Hf4Si2GeSnO16 (P-4m2): search over biaxial strain in the (001) plane for a target volume per atom

Aim of this series: the biaxial strain in the (001) plane giving Hf4Si2GeSnO16 (P-4m2) a volume per atom of 11.9 Å³ within 0.1 Å³, found from runs with PET-OMat-S+D3(BJ) in UPET. We could run the calculations at -0.75, 0, +0.75 and +1.5 %, and at no other settings.

First run at -0.75 %: 11.5 Å³. So far the result was too low. It is known that stretching a crystal usually gives it more volume. On that basis 0 % was chosen next. It gave 11.6 Å³. Right direction, too short a step. Continued to +0.75 %: 11.7 Å³. Still short of the target after a step in the right direction, so the setting was moved on to +1.5 %. Result: 11.9 Å³. The search ended here, since the result was inside the tolerance. Total: four runs.

Each run described above is listed here in the order it was done.

| strain (%) | volume per atom (Å³) |
|---|---|
| -0.75 | 11.5 |
| 0 | 11.6 |
| 0.75 | 11.7 |
| 1.5 | 11.9 |